### Finding the pressure that gives LaVO4 (I4_1/amd) a chosen static permittivity

PBEsol calculations in the unnamed plane-wave code are used to find the pressure at which the static permittivity of LaVO4 (I4_1/amd) equals 12.45 to within 0.04. Runs are available at 0, 1.5, 3 and 4.5 GPa and at no other settings.

We begin at 1.5 GPa and obtain 12.12. This is too low. With a single run we cannot tell which direction to move, so a second run is made at 0 GPa. It gives 12.45. That is within the tolerance, and the search stops here, after two runs in total.